Problem: determine the biaxial strain in the (11-20) plane that gives W3Mo (R-3m) a density of 16.46 g/cm³ ± 0.04 g/cm³. Method: PET-MAD-S 1.6, as run in UPET. The setting can take only the values 0, +1.2, +2.4 and +3.6 %, and each run uses one of these.

The first run, at 0 %, gives 16.93 g/cm³. The value so far is too high. Since stretching a crystal usually lowers its density, the next setting is +1.2 %, which gives 16.68 g/cm³. A straight line through the last two points puts the target near +2.3 %. We run at +2.4 %, the nearest available setting, and obtain 16.45 g/cm³. This agrees with the target of 16.46 g/cm³ to within the tolerance, which ends the search after three runs.